I search for the pressure at which the lattice parameter a of CsAgO (I4/mmm) comes to 9.56 Å, accepting a deviation of 0.03 Å. Each run is a PBEsol calculation in VASP. I can only carry out calculations at 0, 2, 4 and 6 GPa and at no other setting.

At 0 GPa I obtain 10.14 Å. With the value too high, I use the fact that pressure usually shortens the lattice parameters and pick 4 GPa next. This gives 9.67 Å.

Still not far enough. I move on to 6 GPa and obtain 9.50 Å. The results for 4 GPa and 6 GPa lie on either side of the target of 9.56 Å, and there is no setting between them. Neither is within the tolerance. The closer one is 6 GPa, with 9.50 Å. By linear interpolation the target corresponds to about 5.3 GPa.